Which biaxial strain in the (001) plane brings the mean nearest-neighbour distance of In3AsN2 (Imm2) to 2.2391 Å, within 0.0005 Å? PBEsol calculations in VASP are made at several settings to find out. Runs are available only at -2, -1, 0, +1 and +2 %.

The first run, at 0 %, gives 2.2400 Å. So far the value was too high. The next setting, -2 %, lies on the side indicated by the fact that stretching a crystal usually moves its atoms apart. Its result was 2.2333 Å. With the target between the values at -2 % and 0 %, the run at -1 % comes next and gives 2.2375 Å. Between the adjacent settings -1 % and 0 %, the result passes the target of 2.2391 Å. Both values miss the tolerance. The best available is 0 %, giving 2.2400 Å. Interpolating linearly, the target would be reached at about -0.4 %.